Aim: among 14 films with (100) faces, find one with an ionisation energy of 8.024 eV, within 0.100 eV. Candidates are calculated one by one with PBE0@PBE in GPAW. Before these calculations, each structure was relaxed using r2SCAN. Values of band gap for the candidates come from earlier calculations and are given below.

```
candidate      crystal structure             film  band gap (eV)
MgSb2O6(100)            P4_2/mnm            9.5 Å           4.23
P3N5(100)                   Imm2            5.2 Å           3.87
Ga2SeS(100)               Pmn2_1            9.3 Å           2.52
HfO2(100)                   C2/m           18.9 Å           5.93
Si2Sn(100)                 I-4m2  4.1 Å, H-capped           2.78
Zn5SeS4(100)                Imm2            3.8 Å           4.63
Cd2Sn3O8(100)               C2/m           10.6 Å           4.03
InI(100)                    Cmcm            7.1 Å           2.91
AlGaInN3(100)               P2_1            9.8 Å           3.18
Si5Ge(100)                  Imm2  3.9 Å, H-capped           3.57
Al2BAsP2(100)               Imm2            5.5 Å           1.59
Ga3As2P(100)               I-4m2           10.0 Å           2.15
SiO2(100)                 C222_1           13.0 Å           4.75
HfNbNO3(100)                P2_1           14.9 Å           4.80
```

Earlier results for films with (100) faces show that those with a larger band gap mostly have a higher ionisation energy. This guides the choice here, though the rule is drawn from films with (100) faces only.

First candidate: Ga3As2P(100). It gives 5.763 eV. Too low. The next candidate should have a larger band gap, so MgSb2O6(100) (4.23 eV) is tried. It gives 9.942 eV. On a linear estimate the target needs a band gap of about 3.28 eV. Among the remaining candidates, AlGaInN3(100) is closest at 3.18 eV. Its result is 6.605 eV. Joining the last two points with a straight line gives a band gap near 3.63 eV. Si5Ge(100), with 3.57 eV, is nearest among the rest and gives 5.842 eV. Against the rule of thumb, Si5Ge(100) ends up further from the target. Clearly band gap is not the only factor. The search goes on. Since the value is too low, Cd2Sn3O8(100) is chosen for its larger band gap of 4.03 eV. Its result is 7.995 eV. Having found the crystal that meets the target, the search stops after five runs.